I have 14 crystals of space group P4/mmm to choose from and want one with an elastic constant C12 of 211.22 GPa, within 6.00 GPa. The elastic constant C12 is calculated with PET-OMat-S in UPET, candidate by candidate. From earlier calculations I already know the volume per atom of each candidate:

| candidate | volume per atom (Å³) |
|---|---|
| Hg4As2S | 25.614 |
| Ba2MgHgO4 | 19.384 |
| YAlN2 | 12.218 |
| Ta6PdPt | 17.393 |
| NbRu | 16.102 |
| Sn2Pb2TeSe2S | 29.724 |
| V2SiN | 11.848 |
| HfTaSi2 | 18.022 |
| NbAl2Co | 14.592 |
| Ru2WMo | 14.923 |
| CdSnO2 | 15.136 |
| In4AgAu | 25.221 |
| La2ZnAg | 27.302 |
| GePb3Se4 | 28.444 |

Earlier results on crystals of space group P4/mmm link a larger volume per atom to a lower elastic constant C12 in most cases, and I rely on that when picking candidates.

1. I start with Sn2Pb2TeSe2S, whose elastic constant C12 comes out as 48.64 GPa.
2. That is too low, so I turn to a crystal with a smaller volume per atom: NbAl2Co, whose volume per atom is 14.592 Å³. It gives 122.96 GPa.
3. The value falls short of the target, so I move to V2SiN, whose volume per atom of 11.848 Å³ is smaller. The calculation gives 208.68 GPa.

This is the crystal I was looking for, so the search ends here.